Be (diamond): finding the pressure that gives the wanted shortest interatomic distance

Using PBE in the unnamed plane-wave code, I searched for the pressure at which Be (diamond) has a shortest interatomic distance of 2.103 Å, to within 0.002 Å. The available runs cover -2, -1, 0, 0.3, 0.7, 1.5, 3, 5, 7.5 and 10 GPa and nothing in between.

My first calculation is at 0 GPa. It gives 2.120 Å. With the value too high, I used what is known from physics: pressure usually brings the atoms closer together. That pointed me to 1.5 GPa, and the run gave 2.098 Å. The target lies between the results at 0 GPa and 1.5 GPa, so I run 0.7 GPa, between them. It gives 2.110 Å. This search has no successful setting. Between the neighbouring settings 0.7 GPa and 1.5 GPa the result passes the target of 2.103 Å, but neither run lands within the tolerance. I record 1.5 GPa, at 2.098 Å, as the closest. A straight line between the two results crosses the target at about 1.17 GPa.